### The band gap of Si2As3PO14 (P1) as a function of biaxial strain in the (001) plane

The question addressed here is at which biaxial strain in the (001) plane the band gap of Si2As3PO14 (P1) equals 2.445 eV to within 0.020 eV. Calculations with RPBE in GPAW 26.7.0 are used to answer it. Before these calculations, all structures were relaxed with PBEsol. The available runs are restricted to the settings -2, -1, 0, +1 and +2 %.

At -1 %, the first run yields 2.804 eV. This is above the target, and a single run does not show in which direction to move. A second run is therefore made at -2 %. It gives 2.894 eV.

A linear estimate from the last two runs places the target near +3.0 %. The closest setting available, +2 %, yields 2.436 eV. This meets the target within the tolerance, and the search is concluded.